Setting the shortest interatomic distance of ZnGeAs2 (chalcopyrite) by variation of uniaxial strain along x

The question is at which uniaxial strain along x the shortest interatomic distance of ZnGeAs2 (chalcopyrite) reaches 2.415 Å, within 0.001 Å. Calculations with PBEsol in the unnamed plane-wave code are used to answer it. No settings other than -3, -2.25, -1.5, -0.75 and 0 % could be computed in this series.

Starting at 0 %, the calculation yielded 2.436 Å.

Since the value so far is too high and stretching a crystal usually moves its atoms apart, the search continued with −0.75 %. This run gave 2.428 Å.

A linear estimate from the last two results places the target near −1.97 %. The run at −2.25 %, the closest setting available, gave 2.415 Å.

This result falls within the accepted tolerance around the target of 2.415 Å. No further setting was tested.

The following table lists the runs in the order of their execution.

\begin{tabular}{lr}
\hline
strain (\%) & shortest distance (Å) \\
\hline
0 & 2.436 \\
-0.75 & 2.428 \\
-2.25 & 2.415 \\
\hline
\end{tabular}